This entry looks for the share of Al replaced by Ga at which LiAlO2 (P4_12_12) has a band gap of 4.2 eV, within 0.1 eV. The runs use PBE in VASP. Calculations can be run at 0, 25, 50, 75 and 100 % and at no other settings.

The search starts at 100 %. The result there is 3.2 eV. The search began at the end of the range. That first value was too low. So the remaining settings all lie on one side. Next comes 75 %, which gives 3.5 eV.

A linear estimate from the last two runs puts the target near 17 %. The run is made at 25 %, the closest available setting. The result is 4.2 eV. The result meets the target within the tolerance. No further runs are needed.